Which of the crystals that contain gallium has the wanted band gap

Question: which of 10 crystals that contain gallium has a band gap of 2.139 eV, within 0.200 eV? The band gap is calculated with HISS+SOC in the unnamed code, one candidate at a time. The calculations use structures relaxed beforehand with HSE06.

For every candidate, the mean atomic mass is already known. It is listed below.

```
candidate    structure  mean atomic mass (u)
ScGa2InO6         Imm2                 39.52
GaAlSb2          I-42d                 85.06
TaGaO4            P2/c                 52.44
ScGaO3        P6_3/mmc                 32.54
GaAlAs2          I-42d                 61.64
NbGaO4            P2/c                 37.77
Sc3Ga4InO12       C2/m                 36.03
GaCdSbSe           R3m                 95.72
ScGa4In3O12       C2/m                 43.01
GaInO3        P6_3/mmc                 46.51
```

For crystals that contain gallium, earlier results indicate that the band gap is mostly smaller where the mean atomic mass is higher. The search uses this to decide which candidate to try. First candidate: ScGaO3, with 5.732 eV. This is too high. The next candidate is GaAlSb2, whose mean atomic mass is higher, at 85.06 u. It gives 1.407 eV. This is too low. The next candidate is TaGaO4, whose mean atomic mass is lower, at 52.44 u. It gives 6.064 eV. Above the target. A higher mean atomic mass is needed, so GaAlAs2 comes next, with 61.64 u. Its result is 2.234 eV. That matches 2.139 eV. Search done after four runs.